### Finding the share of In replaced by Ga that gives InS (single layer) the wanted band gap

The task here is to find the share of In replaced by Ga at which InS (single layer) has a band gap of 2.81 eV, allowing 0.03 eV either way. The calculations use SCAN in GPAW. Before these calculations, I relaxed the crystal structures with PBEsol. The settings at which I am able to carry out runs are 0, 33.3, 50, 83.3 and 100 %.

I begin at 100 %, which gives 2.87 eV. My first run used a setting at the end of the range, and its value came out too high. Only settings on one side remain, so I try 50 % next, which gives 2.71 eV. A linear estimate based on the last two runs gives about 81 %. Since 83.3 % is the nearest setting available, I run it and find 2.80 eV. The result is close enough to the target, so I end the search after three runs.